At which biaxial strain in the (001) plane does the density of Ti5S8 (C2/m) come to 3.424 g/cm³, within 0.009 g/cm³? Calculations with r2SCAN in VASP 6.6.1 are used to answer this. Calculations are available only at the following settings: -1.2, 0, +1.2 and +2.4 %.

The first run, at 0 %, gives 3.491 g/cm³.

The next run uses +2.4 % and gives 3.367 g/cm³. This choice follows from the value so far being too high, since stretching a crystal usually lowers its density.

A straight line through the last two runs reaches the target at about +1.3 %. The nearest available setting is +1.2 %, which gives 3.429 g/cm³.

As this falls within the tolerance, the search is complete.